### Pressure that gives ZrWSeS3 (P3m1) the wanted lattice parameter c

For ZrWSeS3 (P3m1), the lattice parameter c depends on the pressure. This search finds the pressure that gives a lattice parameter c of 11.66 Å, within 0.03 Å. The calculations are done with rev-vdW-DF2 in VASP 6.6.1. Only the settings 0, 2, 4 and 6 GPa are available for runs.

At 0 GPa, the first run gives 11.95 Å.

The value so far is too high. Since pressure usually shortens the lattice parameters, the next setting is taken from the side this points to. That setting is 4 GPa. It gives 11.44 Å.

A linear estimate from the last two runs puts the target near 2.3 GPa. The closest setting that can be used is 2 GPa. It gives 11.64 Å.

This meets the tolerance. The workflow ends the search.